We searched for the share of Nb replaced by Hf that brings the lattice parameter a of Nb2AsP (Cm) to 11.9945 Å within 0.0050 Å, using PBEsol in VASP 6.6.1. Runs are available only at 0, 5.56, 8.33 and 16.67 %.

At 16.67 %, the starting value is 12.0538 Å.

Since the first run was already at an end of the range and came out too high, all remaining settings lie on one side. 5.56 % is next and gives 11.9785 Å.

A straight line through the last two runs reaches the target near 7.9 %. The nearest available setting, 8.33 %, gives 11.9911 Å.

That is within tolerance, so no further run is needed. The search took three runs.

All runs, in the order made:

\begin{tabular}{lr}
\hline
share replaced (\%) & a (Å) \\
\hline
16.67 & 12.0538 \\
5.56 & 11.9785 \\
8.33 & 11.9911 \\
\hline
\end{tabular}